We look for a crystal among 14 crystals that contain potassium whose minimum direct gap is 0.810 eV, to within 0.200 eV. Each candidate is calculated in turn, using PBEsol in GPAW. The table below gives the volume per atom of each candidate, taken from earlier calculations.

| candidate | volume per atom (Å³) |
|---|---|
| K2SiF6 (Fm-3m) | 14.574 |
| KTaS3 (R3c) | 22.272 |
| KLaZrHfO6 (F-43m) | 13.867 |
| KInBrCl (P4mm) | 27.887 |
| KLaZr2O6 (Pmm2) | 13.943 |
| K2TaNbO6 (P4mm) | 12.731 |
| KLiZnS2 (I-4m2) | 19.957 |
| K2SnPbIBr5 (Pmmm) | 40.256 |
| KLuS2 (R-3m) | 23.931 |
| KAlF4 (I-4m2) | 15.414 |
| K4HgAs2 (R-3m) | 36.986 |
| CsKH2 (R-3m) | 26.011 |
| KPbBr3 (cubic perovskite) | 40.220 |
| KAgB2H8 (P3m1) | 12.694 |

Earlier results for crystals that contain potassium show that those with a larger volume per atom mostly have a smaller minimum direct gap. This trend guides the choice of candidates.

Candidate one is CsKH2. Its calculated minimum direct gap is 2.365 eV.

The result exceeds the target. So we choose KInBrCl, whose volume per atom is larger at 27.887 Å³. Its result is 2.712 eV.

Contrary to expectation, KInBrCl moved the result away from the target. The volume per atom is only a rough guide. Since the result is too high, we turn to a larger volume per atom and take K4HgAs2 (36.986 Å³). It gives 0.838 eV.

This crystal fulfils the target of 0.810 eV. The search is complete.